**Biaxial strain in the (0001) plane and the mean nearest-neighbour distance of TaNbVN3 (P-6)**

The task is to find the biaxial strain in the (0001) plane at which TaNbVN3 (P-6) has a mean nearest-neighbour distance of 2.031 Å, to within 0.002 Å. Calculations with PBE, run in VASP, are used for this. Only the settings -4.5, -3, -1.5 and 0 % can be computed.

At 0 %, the starting point, the result is 2.064 Å. The value so far is too high. Since stretching a crystal usually moves its atoms apart, the next setting is -3 %, which gives 2.031 Å. The target is reached within the tolerance after two runs, and the search ends here.